The task is to find which of 8 crystals of three elements has an effective hole mass of 0.59 mₑ, within 0.07 mₑ. The effective hole mass is calculated for one candidate at a time with rSCAN in VASP. Earlier calculations have already provided the band gap of these candidates. They are listed here.

```
candidate  structure  band gap (eV)
LiBiO3           R-3          1.610
CsTlCl3        Fm-3m          1.235
ZrHfO4          R-3m          3.963
ZrSnO3          P4mm          1.565
In4AsP3           Cm          0.793
HfTiO4          Pmmm          2.260
ScTaO4          Cmmm          3.039
NaTaN2          R-3m          1.597
```

In earlier results for crystals of three elements, the effective hole mass has mostly been larger where the band gap is larger, so the band gap serves as a guide for picking candidates.

1. Our first calculation, for ZrHfO4, gives an effective hole mass of 0.72 mₑ.
2. Since the value is too high, we pick HfTiO4, whose band gap is smaller at 2.260 eV. The calculation gives 2.14 mₑ.
3. Against the rule of thumb, HfTiO4 takes us further from the target. Clearly other factors matter besides the band gap, so the search continues. Since the value is too high, we pick In4AsP3, whose band gap is smaller at 0.793 eV. The calculation gives 0.16 mₑ.
4. A linear estimate based on the last two results points to a band gap of about 1.112 eV. The nearest candidate still available is CsTlCl3, with 1.235 eV. It gives 0.62 mₑ.

This crystal therefore meets the target of 0.59 mₑ, and the search is complete after four runs.